## A screen of point defects in crystals that contain zinc for a chosen change in volume per atom

The aim is to find, among 8 point defects in crystals that contain zinc, a crystal with a change in volume per atom of −0.16 %, accepted within 0.04 %. Each candidate is calculated separately with PBEsol+D3(BJ), using SIESTA. Before the search begins, the distance to the site's neighbours of each candidate is taken from earlier calculations and listed in the table that follows.

| candidate | crystal structure | defect | mean distance to neighbours (Å) |
|---|---|---|---|
| CaZn2P2 | C2/m | 25% Si, +1.5% biaxial strain in the (11-20) plane | 2.45 |
| Zn3CdO4 | P3m1 | 6.25% N | 1.94 |
| Zn5HgTe4Se2 | P3m1 | 25% Sb | 2.63 |
| MgZn4O5 | R3m | 6.67% N | 1.99 |
| Zn8SeS7 | P3m1 | 4.17% Li | 2.33 |
| ZnCdO2 | Pmm2 | 10% In, +1% biaxial strain in the (100) plane | 2.11 |
| MgZnSn2O6 | R3 | Ga-doped, cell of 40 atoms | 1.99 |
| MgZnO2 | P-4m2 | Al-doped, cell of 32 atoms | 1.81 |

Previous results for point defects in crystals that contain zinc point to a common trend, in which candidates with a larger distance to the site's neighbours mostly have a smaller change in volume per atom. This trend is used to pick the next candidate.

The search begins with CaZn2P2 with 25% Si, which gives −0.46 %. The last result falls short of the target, so Zn8SeS7 with 4.17% Li is calculated next, with a smaller distance to the site's neighbours of 2.33 Å. It gives −0.14 %. This crystal is the one that was looked for, so the search ends here.